# A screen of crystals of two elements for a given minimum direct gap

Here we have 13 crystals of two elements. We want one whose minimum direct gap is 1.043 eV, give or take 0.100 eV. The runs use SCAN in GPAW 26.7.0, one candidate at a time. Before these calculations, all structures had been relaxed with rev-vdW-DF2. The known values of the mean atomic mass are these:

```
candidate  structure  mean atomic mass (u)
PtS2       CdI2 type                  86.4
PbBr2         P6_3mc                 122.3
BN             P-6m2                  12.4
GeS             Pnma                  52.3
PbCl2         P6_3mc                  92.7
PbSe            Cmcm                 143.1
PbSe        P6_3/mmc                 143.1
SnO           P4/nmm                  67.4
BN          P6_3/mmc                  12.4
PbSe       rock salt                 143.1
SiC         wurtzite                  20.0
InBr            Cmcm                  97.4
WS2              R3m                  82.7
```

Among crystals of two elements, a higher mean atomic mass mostly goes with a smaller minimum direct gap. Earlier results show this. It guides our choice.

1. The first candidate is WS2. Its minimum direct gap comes out as 1.928 eV.
2. This lies above the target. So we move to a higher mean atomic mass. PbBr2 has 122.3 u and gives 2.815 eV.
3. The rule of thumb did not work for PbBr2. Its result lies further from the target. The mean atomic mass is only part of the story. We go on. Since the value exceeds the target, the next candidate has a higher mean atomic mass. This is PbSe (Cmcm) (143.1 u), which yields 1.003 eV.

With this crystal the search is complete.